Among 12 crystals that contain gallium, the aim is to find a crystal with a band gap of 1.290 eV, within 0.100 eV. Each candidate is calculated in turn, using r2SCAN in VASP 6.6.1. For each candidate, the mean nearest-neighbour distance is known from previous calculations. The values are as follows.

| candidate | structure | mean nearest-neighbour distance (Å) |
|---|---|---|
| Ga2BN3 | R3 | 1.715 |
| Ga2TeS2 | I4/mmm | 2.680 |
| Ga2In3AsN4 | Imm2 | 2.129 |
| Sc3Al3GaB5N12 | P31m | 1.700 |
| AlGaIn2Sb4 | P-4m2 | 2.722 |
| Ga4InN5 | I-4m2 | 1.978 |
| YSc2GaN4 | Cmmm | 2.231 |
| GaIn2Te2Se | P3m1 | 2.968 |
| GaInAsP | P222_1 | 2.457 |
| Zr3Ga2 | P4/mbm | 2.714 |
| Al5GaAs6 | P3m1 | 2.457 |
| AlGa2In2As3P2 | Cm | 2.442 |

Among crystals that contain gallium, earlier results show that those with a larger mean nearest-neighbour distance mostly have a smaller band gap. This guides the choice of the next candidate.

The first calculation, for Ga2TeS2, yields 0.000 eV.

This is too low, so the next candidate should have a smaller mean nearest-neighbour distance. The choice is Ga2In3AsN4, whose mean nearest-neighbour distance is 2.129 Å, and it gives 0.000 eV.

With the last result too low, Ga2BN3 is chosen next for its smaller mean nearest-neighbour distance of 1.715 Å. Its calculation gives 3.014 eV.

A straight line through the last two results puts the target at a mean nearest-neighbour distance of about 1.952 Å. Of the remaining candidates, Ga4InN5 comes closest with 1.978 Å, and it gives 1.350 eV.

Since the result lies within the tolerance around the target of 1.290 eV, this crystal is the one sought, and the search is complete.